Among 12 crystals of three elements, the search is for a crystal with a band gap of 0.94 eV, allowing 0.09 eV. Each candidate's band gap is computed in turn with revPBE in GPAW 26.7.0. Each candidate's mean atomic mass is known from the outset and appears in the table below.

| candidate | mean atomic mass (u) |
|---|---|
| Al2GaN3 (I-4m2) | 28 |
| Al4SbAs3 (Pmm2) | 57 |
| MgZrO3 (cubic perovskite) | 33 |
| Ti2CN (P4/mmm) | 30 |
| NaNbS2 (P6_3/mmc) | 45 |
| InAlN2 (R3m) | 42 |
| AlInO3 (R3c) | 38 |
| Nb3Al2Mo3 (R32) | 78 |
| NaMgAs (P4/nmm) | 41 |
| TiSiO4 (Cmmm) | 23 |
| Al2AsP (P-4m2) | 40 |
| LaAl3Au (I4mm) | 83 |

Earlier results for crystals of three elements show that those with a higher mean atomic mass mostly have a smaller band gap, and this guides the choice among the candidates. For Al2AsP, the first crystal examined, the result is 1.36 eV. With the value above the target, InAlN2 is chosen for its higher mean atomic mass of 42 u. Its result is 0.73 eV. Since the value is too low, the next candidate should have a lower mean atomic mass. NaMgAs, with 41 u, gives 0.96 eV. The result identifies this crystal as the one sought, which concludes the search.